Search over strain along [1-100] under uniaxial stress for the target volume per atom of TiNiO3 (R-3)

For TiNiO3 (R-3), the strain along [1-100] under uniaxial stress is varied until the volume per atom equals 10.16 Å³ within 0.01 Å³. Each run is a PBE calculation in VASP 6.6.1. Calculations can be carried out for -2.4, -1.2, 0, +1.2 and +2.4 % only, and at no other setting.

The search starts at 0 %, which gives 10.24 Å³.

Value so far: too high. Known behaviour: stretching a crystal usually gives it more volume. Next setting: -2.4 %, result 10.16 Å³.

This is within tolerance of the target, and the search ends.